Finding the strain along [010] under uniaxial stress that gives NbW (Cmmm) a chosen density

I tried to determine the strain along [010] under uniaxial stress at which NbW (Cmmm) reaches a density of 14.041 g/cm³, allowing a deviation of 0.005 g/cm³. All runs were done with PBEsol in VASP 6.6.1. Only -1.5, -0.75, 0, +0.75 and +1.5 % could be used as settings in my runs.

My first run, at 0 %, gave 13.990 g/cm³.

The value so far was too low. Since stretching a crystal usually lowers its density, I moved to -1.5 %, which gave 14.041 g/cm³. That is close enough to the target of 14.041 g/cm³, and the search ended after two runs.